For NaLiTaNbO6 (R3), we look for the biaxial strain in the (0001) plane that gives a minimum direct gap of 3.08 eV, accepting a deviation of 0.01 eV. The runs are done with VASP 6.6.1 at the PBEsol level. Keep in mind that calculations are possible at -0.75, 0, +0.75 and +1.5 % and at no other settings.

The starting point is 0 %, with a result of 3.14 eV. The result lies above the target. Since one run gives no direction, we probe at +0.75 % and get 3.11 eV.

A straight line through the two latest points gives about +1.50 %. We run the nearest available setting, +1.5 %, and get 3.08 eV. Since this value is within the tolerance, we stop here, after three runs.